At which share of Ta replaced by Pd does the lattice parameter a of Ta2O5 (Cmmm) come to 3.8488 Å, within 0.0020 Å? Calculations with r2SCAN in the unnamed code answer the question. Runs exist only at the following settings: 0, 8.33, 12.5 and 25 %.

The first run, at 25 %, gives 3.8696 Å. A value that is too high at the outermost setting leaves only one direction open. The search therefore tries 12.5 % next and obtains 3.8592 Å. Drawing a straight line through the last two results, we expect the target at about 0.0 %. The run at 0 %, the nearest option, yields 3.8383 Å. A straight line through the last two runs reaches the target at about 6.3 %. The nearest available setting is 8.33 %, which gives 3.8498 Å. This value falls within the tolerance of the target, so the search ends here after four runs.

Here, in chronological order, are all the runs covered above.

| share replaced (%) | a (Å) |
|---|---|
| 25 | 3.8696 |
| 12.5 | 3.8592 |
| 0 | 3.8383 |
| 8.33 | 3.8498 |